**Which share of N replaced by P gives BN (wurtzite) the lattice parameter a we want?**

In this exercise, we look for the share of N replaced by P at which BN (wurtzite) has a lattice parameter a of 2.55 Å, to within 0.03 Å. The calculations use PBEsol in VASP 6.6.1. The available runs cover 0, 25, 50, 75 and 100 %, and no other settings.

At 50 %, the first calculation gives 2.90 Å. We are above the target. To find out which direction helps, we run at 25 % as well, which gives 2.73 Å. The last step went the right way but not far enough, so we go on to 0 %. It gives 2.54 Å. That meets the target of 2.55 Å within the tolerance, and the search ends. For exactly 2.55 Å, interpolating between the runs gives a setting of about 1.3 %.